**Finding the pressure that gives Sb (R-3m) a chosen basal-plane product of resistivity and mean free path**

At which pressure does the basal-plane product of resistivity and mean free path of Sb (R-3m) reach 48.9 ×10⁻¹⁶ Ω m², within 0.7 ×10⁻¹⁶ Ω m²? Calculations with r2SCAN in the unnamed plane-wave code answer this. Before these calculations, the structures were relaxed with PBEsol. For this question the available settings are 0, 0.5, 1, 1.5 and 2 GPa. No other values can be computed.

The search starts at 0 GPa, with a result of 63.0 ×10⁻¹⁶ Ω m². The search began at the edge of the available settings, where the result came out too high. This leaves one direction open, and the run with 0.5 GPa gives 62.5 ×10⁻¹⁶ Ω m². The value moved toward the target without reaching it. Going further, to 1.5 GPa, gives 54.2 ×10⁻¹⁶ Ω m². The last two results, joined by a straight line, reach the target at about 2.14 GPa. A run at 2 GPa, the nearest setting, gives 48.7 ×10⁻¹⁶ Ω m². Since this falls within the tolerance, the search is complete after four runs.